The aim is to find, among 9 crystals that contain phosphorus, one with a density of states near the Fermi level of 0.79 states/eV per atom (tolerance 0.02 states/eV per atom). Each candidate is calculated in turn with LDA in Quantum ESPRESSO 7.5. These calculations use structures relaxed with rev-vdW-DF2. Each candidate with its known mean atomic mass:

<table>
<tr><th>candidate</th><th>structure</th><th>mean atomic mass (u)</th></tr>
<tr><td>CrPC</td><td>R-3m</td><td>31.66</td></tr>
<tr><td>HgSiPN</td><td>P-6m2</td><td>68.41</td></tr>
<tr><td>TiWP2Cl2</td><td>P-6m2</td><td>60.76</td></tr>
<tr><td>Mn2AsP2</td><td>P6_3/mmc</td><td>49.35</td></tr>
<tr><td>CrWP2Cl2</td><td>P-6m2</td><td>61.45</td></tr>
<tr><td>MoPI</td><td>P-6m2</td><td>84.61</td></tr>
<tr><td>AlPN2</td><td>Pmma</td><td>21.49</td></tr>
<tr><td>WMoP2Br2</td><td>P-6m2</td><td>83.59</td></tr>
<tr><td>GaPSe3</td><td>R-3</td><td>67.52</td></tr>
</table>

Among crystals that contain phosphorus, a higher mean atomic mass has mostly gone with a higher density of states near the Fermi level in earlier results. The choice follows this.

First up is Mn2AsP2: 0.73 states/eV per atom. Below the target, hence TiWP2Cl2 next, whose mean atomic mass of 60.76 u is higher. Result: 0.79 states/eV per atom. That is within tolerance. This crystal is the one looked for, and the search ends.